Calculations with PBEsol in ABINIT determine which strain along [0001] under uniaxial stress brings the density of HfSiC2 (P3m1) to 7.357 g/cm³, within 0.005 g/cm³. For this search, runs are limited to -2, -1, 0, +1 and +2 %.

A first calculation at -1 % gives 7.405 g/cm³. +1 % is chosen next because the value so far is too high and stretching a crystal usually lowers its density. It gives 7.357 g/cm³. This is within the tolerance of the target, and the search stops after two runs.